## The mean nearest-neighbour distance of crystals that contain cadmium: a search for a given value

To find a crystal among 10 crystals that contain cadmium with a mean nearest-neighbour distance of 2.5378 Å, within 0.0200 Å, the candidates were calculated one by one with vdW-DF3-opt1, using Quantum ESPRESSO 7.5.

The mean atomic mass of each candidate was already known and is listed in the following table.

```
candidate,structure,mean atomic mass (u)
LiCdAgSiSe4,I-4,71
CdCuAgSiSe4,I-4,78
InCdAgSiSe4,I-4,85
CdSn4Te5,I4,123
Cd2TeSe,P4/nmm,108
SrCd2O3,Cmmm,60
CdSn4Se5,I4/m,98
ZnInCdCuS4,I-4,61
ZnCd3S4,P-43m,66
Cd2HgS3,P3m1,87
```

The choice was guided by earlier results for crystals that contain cadmium, in which a higher mean atomic mass mostly went with a larger mean nearest-neighbour distance. The calculation for CdSn4Te5, the first candidate, gave 3.0863 Å. Since the result was too high, the next candidate was chosen with a lower mean atomic mass. This was CdCuAgSiSe4 (78 u), which gave 2.4054 Å. A straight line through the last two results gave about 87 u for the mean atomic mass at the target. The candidate left closest to this was Cd2HgS3, at 87 u, and it gave 2.5366 Å. It was thus the crystal the search had aimed at, and no further candidates were examined.